# Search over pressure for a target mean nearest-neighbour distance of HfSn3O8 (Pmmm)

The task was to determine at which pressure HfSn3O8 (Pmmm) has a mean nearest-neighbour distance of 2.172 Å to within 0.001 Å. I answered it with PET-OMAD-S+D3(BJ) runs in UPET 0.3.1. I can only run calculations at the following settings: 0, 1.5, 3, 4.5 and 6 GPa.

The first run, at 0 GPa, gave 2.176 Å.

The value so far is too high. Since pressure usually brings the atoms closer together, I moved to 3 GPa, which gave 2.168 Å.

A straight line through the last two runs reaches the target at about 1.5 GPa. The nearest available setting is 1.5 GPa, which gave 2.172 Å.

The result lies within the tolerance of the target, so no further runs are needed.